Dependence of the volume per atom of Zn3P2 (P4_2/nmc) on strain along [001] under uniaxial stress

We searched for the strain along [001] under uniaxial stress at which the volume per atom of Zn3P2 (P4_2/nmc) equals 18.12 Å³ to within 0.01 Å³. All runs used PET-OMat-S+D3(BJ) as implemented in UPET. The accessible settings are restricted to -2.4, -1.2, 0, +1.2 and +2.4 %.

The initial run at -2.4 % resulted in 17.84 Å³.

So far the result is too low. It is known that stretching a crystal usually gives it more volume. The search therefore moves to -1.2 %. There the value is 17.91 Å³.

Drawing a straight line through the last two results gives about +2.4 % for the target. The closest setting available, +2.4 %, gave 18.12 Å³.

This lies within the tolerance of the target value. No further runs are needed.